We look for the biaxial strain in its plane that brings the mean nearest-neighbour distance of Sb2Te3 (single layer) to 2.992 Å, with a tolerance of 0.003 Å. The calculations use PBEsol as implemented in GPAW. The calculations are limited to a fixed set of settings, namely -3, -1.5, 0, +1.5 and +3 %.

A first calculation at 0 % yields 3.005 Å.
It is well established that stretching a crystal usually moves its atoms apart. With the current value too high, the sensible next choice is -3 %, and it yields 2.979 Å.
From a linear estimate based on the last two runs, the target lies at about -1.5 %. Running at -1.5 %, the nearest available setting, yields 2.992 Å.
Since this lies within the tolerance, no further runs are needed.

The runs discussed so far are gathered below, listed in the sequence in which they were done.

\begin{tabular}{lr}
\hline
strain (\%) & mean nearest-neighbour distance (Å) \\
\hline
0 & 3.005 \\
-3 & 2.979 \\
-1.5 & 2.992 \\
\hline
\end{tabular}